Screening of crystals of space group R-3m that contain fluorine for a prescribed density

This search determines which of 12 crystals of space group R-3m that contain fluorine reaches a density of 4.896 g/cm³ within 0.100 g/cm³. The density is obtained with PBE in VASP, for one candidate per run. The following table gives the mean atomic mass of every candidate, which is available in advance.

```
candidate  mean atomic mass (u)
BaCdCl2F2                 59.77
YAgF4                     45.46
RbNaF2                    36.61
NaYF4                     31.31
LiHF2                     11.49
NaInF4                    35.63
BaPbBr2F2                 90.39
LiTlF4                    47.89
KYF4                      34.00
TiOF                      27.62
BaSrF4                    50.16
BaPbF4                    70.09
```

Selection rule, valid for crystals of space group R-3m that contain fluorine: a higher mean atomic mass mostly indicates a higher density, according to earlier results. The first candidate is NaInF4. Its density is 4.416 g/cm³. To raise the result, YAgF4 is chosen, whose mean atomic mass is higher (45.46 u). Its value is 4.938 g/cm³. This is the crystal that was looked for. No further candidates are examined.